Screening crystals of space group I-4m2 for a specified minimum optical phonon frequency

Which of 10 crystals of space group I-4m2 has a minimum optical phonon frequency of 208.55 cm⁻¹, to within 4.00 cm⁻¹? To answer this, the minimum optical phonon frequency is calculated with PBEsol in VASP for one candidate at a time. The candidates, together with their volumes per atom from earlier calculations, are listed below.

| candidate | volume per atom (Å³) |
|---|---|
| TiSi2C3 | 11.198 |
| Ga3As2N | 18.333 |
| Al2BSbAs2 | 21.517 |
| AlGa2P3 | 20.232 |
| Ga3P2N | 16.835 |
| Al2InSb2As | 28.642 |
| Cd3SeS2 | 25.907 |
| Si2PbC3 | 12.543 |
| Ga2BSbAs2 | 21.126 |
| In2BSbAs2 | 24.518 |

In earlier results for crystals of space group I-4m2, the volume per atom and the minimum optical phonon frequency mostly move in opposite directions, those with a larger volume per atom having a lower minimum optical phonon frequency. This serves as a guide to the choice. The first candidate is Al2InSb2As, for which the minimum optical phonon frequency comes out as 44.81 cm⁻¹. Being too low, this value points to a crystal with a smaller volume per atom. TiSi2C3, with 11.198 Å³, is calculated next and gives 209.76 cm⁻¹. With this value, the crystal meets the target of 208.55 cm⁻¹ and the search is complete after two runs.